We want to find which of 11 crystals of four elements has an effective hole mass of 0.437 mₑ, within 0.020 mₑ. We calculate the effective hole mass for one candidate at a time with r2SCAN in the unnamed plane-wave code. The calculations use crystal structures that we relax beforehand with rVV10. From earlier calculations, I already know the minimum direct gap of every candidate:

| candidate | structure | minimum direct gap (eV) |
|---|---|---|
| GeBiSb3Te7 | P3m1 | 0.39 |
| HfTi2Ge3O9 | P4mm | 2.89 |
| GaB3P2N2 | Pmm2 | 1.66 |
| Ge3SnTeSe3 | Pm | 0.91 |
| Sc3GeSbS7 | P3m1 | 1.33 |
| ScGe2SbTe5 | P3m1 | 0.40 |
| In3GeSbS7 | P3m1 | 1.01 |
| GeBiSb3S7 | P3m1 | 0.63 |
| Ge7SnSe7S | Pm | 1.03 |
| Ge4SnTe4S | R3m | 0.86 |
| Ge3SnSe2S2 | Pm | 1.29 |

Among crystals of four elements, a larger minimum direct gap mostly goes with a larger effective hole mass, according to earlier results. This guides which candidate I pick next.

Our first calculation treats Ge4SnTe4S and gives an effective hole mass of 0.228 mₑ. Because the result is too low, we move to a larger minimum direct gap and choose GaB3P2N2 (1.66 eV). Its result is 0.429 mₑ. This matches 0.437 mₑ within the tolerance, so the search ends here after two runs.